**Screening crystals that contain niobium by elastic constant C44**

We look for an elastic constant C44 of 72.9 GPa, within 6.0 GPa, among 14 crystals that contain niobium. One crystal is calculated at a time. The method is PBEsol, and the program is the unnamed code. For reference, the table gives the volume per atom of all candidates. The numbers are from earlier calculations.

```
candidate   structure  volume per atom (Å³)
Nb4CN2         I4/mmm                 11.92
TiNbCo6         P-6m2                 11.30
NbAl5            R-3c                 16.06
Ti2NbN3        I4/mmm                  9.74
ZrNb2CN2         P3m1                 11.14
TiNbAl2Ru4       R-3m                 14.02
TaNbSe8          P422                 22.05
TaNbW2         P4/mmm                 16.49
TiNbCN         I4_1md                 10.22
Li2NbBiO6        P4/m                 12.02
Na2TaNbO6          R3                 11.88
TaNbN            P3m1                 13.32
TiTa2NbC4       I-4m2                 10.72
TiNbAlMo        F-43m                 16.00
```

Earlier results for crystals that contain niobium show a trend. Those with a larger volume per atom mostly have a lower elastic constant C44. This trend guides the choice of candidates.

The first candidate is NbAl5. Its elastic constant C44 comes out as 99.5 GPa. The result is above the target. The next candidate should have a larger volume per atom. That is TaNbW2, at 16.49 Å³, which gives 72.1 GPa. The search is complete after two runs. This crystal meets the target.